# The effective hole mass across single layers and the search for a target value

Which of 13 single layers has an effective hole mass of 1.781 mₑ, within 0.020 mₑ? The effective hole mass is calculated for one candidate at a time with GLLB-SC in GPAW. The calculations start from structures that had been relaxed with PBE+D3(BJ).

The table below lists the band gap of the candidates, as obtained in earlier calculations.

```
candidate,band gap (eV)
WS2,2.58
ZrS2,2.27
HfS2,2.32
HfSe2,1.23
Sn2SeS3,2.00
W2MoTeS5,2.36
CaClF,6.77
ZrHfSe4,1.11
W2SeS3,2.47
MoSe2,2.14
MoS2,2.42
PtSnS4,2.09
ZrSeS,1.47
```

Earlier results for single layers show a tendency for the effective hole mass to be larger when the band gap is larger. This is used to guide the selection.

We start with ZrHfSe4, which gives 0.213 mₑ. With the result below the target, we continue with WS2, whose band gap is larger at 2.58 eV. It gives 0.411 mₑ. This is too low, so a crystal with a larger band gap comes next: CaClF, whose band gap is 6.77 eV. It gives 1.779 mₑ. With this result, the crystal sought has been found, after three runs in total.